# Tuning the work function of Ti2Pd (I4/mmm) by thickness of a film with (101) faces

The goal is a work function of 3.46 eV for Ti2Pd (I4/mmm), within 0.01 eV. We vary the thickness of a film with (101) faces and calculate with HSE06 in the unnamed plane-wave code. The crystal structures were relaxed with r2SCAN beforehand. Calculations are available only at 5.9, 8.8, 11.8 and 14.7 Å.

A first run at 11.8 Å yields 3.18 eV. This falls short of the target. A single run gives no direction. At 14.7 Å, the result is 3.17 eV.

Wrong direction. The next setting, 8.8 Å, lies on the other side and gives 3.21 eV. Still short of the target. A run further on, at 5.9 Å, yields 3.46 eV. It matches the target of 3.46 eV within the tolerance. No further runs are needed.